Determination of the pressure that gives Au (fcc) a prescribed lattice parameter a

Calculations with MS2 in VASP are used to find the pressure at which the lattice parameter a of Au (fcc) comes to 4.037 Å, allowing a deviation of 0.002 Å. It should be understood that results can be obtained solely at 0, 1.5, 3, 4.5 and 6 GPa.

The search begins at 6 GPa, where the value obtained is 4.033 Å.

The value obtained so far is too low. Since pressure usually shortens the lattice parameters, the next run is made at 4.5 GPa, which gives 4.043 Å.

No available setting meets the tolerance. The results for 4.5 GPa and 6 GPa, which are neighbours, enclose the target of 4.037 Å, and linear interpolation between them places it at about 5.4 GPa. The nearest result is that of 6 GPa, namely 4.033 Å.